At which strain along a shortest lattice vector under uniaxial stress does the minimum direct gap of GeBi2Te4 (single layer) come to 0.602 eV, within 0.004 eV? Calculations with PBE in VASP are used to answer this. Calculations are available only at the following settings: -1, 0, +1 and +2 %.

The search begins at +1 %, which gives 0.541 eV.

That falls short of the target, but one point alone does not indicate which way to go. A second run at -1 % gives 0.602 eV.

As this falls within the tolerance, the search is complete.